Using MACE-MPA-0 in MACE, we calculate the longitudinal speed of sound of candidates from a set of 16 crystals of space group P3m1, one at a time, until one lies within 0.200 km/s of 8.029 km/s.

We start from the volume per atom of each candidate, which earlier calculations provide. The table shows the values.

```
candidate	volume per atom (Å³)
Hf2Mo2CN3	11.3
In3As2P	28.6
LaYSe3	28.9
Be2Cd4Se3S3	23.8
WMo7N8	9.9
Zn2BeHgS4	20.2
In4SbAsN2	23.5
AlGaIn2Sb4	32.8
AlGa2P3	20.9
Cd3HgTe2S2	31.6
Ti3Al2Mo3C4	12.3
ZrFe6Si3Ge3	13.1
MgCd2SeS2	26.5
AlIn2P2N	20.8
Ge11Sn	24.3
FeCoPd	13.1
```

For crystals of space group P3m1, earlier results suggest that the volume per atom and the longitudinal speed of sound move in opposite directions: a larger volume per atom mostly means a lower longitudinal speed of sound. The choice of candidate follows this rule. The first candidate is LaYSe3, and its longitudinal speed of sound comes out as 3.619 km/s. Since the result is too low, the next candidate should have a smaller volume per atom. We take WMo7N8 (9.9 Å³) and get 7.905 km/s. This is the one we were looking for, found after two runs.